**Setting the mean nearest-neighbour distance of Ta2O5 (C2/c) by varying the biaxial strain in the (001) plane**

Our question concerns Ta2O5 (C2/c): which biaxial strain in the (001) plane yields a mean nearest-neighbour distance of 1.923 Å within 0.001 Å? We proceed by running SevenNet-0 calculations in SevenNet. Since calculations could be done at -1.2, 0, +1.2 and +2.4 % only, the question must be answered among these values.

The first run, at 0 %, gives 1.908 Å.

+2.4 % is the next choice: the value is too low, and stretching a crystal usually moves its atoms apart. It yields 1.923 Å.

Since this is within the tolerance of the target value, the search is complete after two runs.